# Lattice parameter c of TiWO4 (Cmmm) tuned by pressure

Task: find the pressure at which the lattice parameter c of TiWO4 (Cmmm) reached 2.8137 Å, within 0.0010 Å. Calculations were run with PBEsol in VASP. Only the settings 0, 2.5, 5 and 7.5 GPa were available for runs.

The series began at 0 GPa, with a result of 2.8400 Å. So far the result was too high. It is known that pressure usually shortens the lattice parameters. On that basis 2.5 GPa was chosen next. It gave 2.8312 Å.

A linear estimate placed the target at about 7.5 GPa. The run was made at 7.5 GPa instead, as the nearest possible setting, and gave 2.8139 Å. That met the target within the tolerance. The search was closed after three runs.

The full list of runs, in order of execution, is given below.

```
pressure (GPa)   c (Å)
0               2.8400
2.5             2.8312
7.5             2.8139
```